# Finding the strain along [100] under uniaxial stress at which AlIn3N4 (Pm) reaches a set density

Problem: at which strain along [100] under uniaxial stress does the density of AlIn3N4 (Pm) reach 6.315 g/cm³, within 0.006 g/cm³? Calculations with PET-OMAD-S in UPET answer this. At settings other than -2, -1, 0, +1 and +2 %, no runs are possible.

Run one is made at 0 % and gives 6.285 g/cm³. The value so far is too low. Since stretching a crystal usually lowers its density, the next setting is −2 %, which gives 6.344 g/cm³.

Drawing a straight line through the last two results puts the target at about −1.0 %, so −1 % is run next and gives 6.315 g/cm³. This is within the tolerance, so the search ends here.

For reference, here are all the runs in the sequence in which they were made.

```
strain (%)	density (g/cm³)
0	6.285
-2	6.344
-1	6.315
```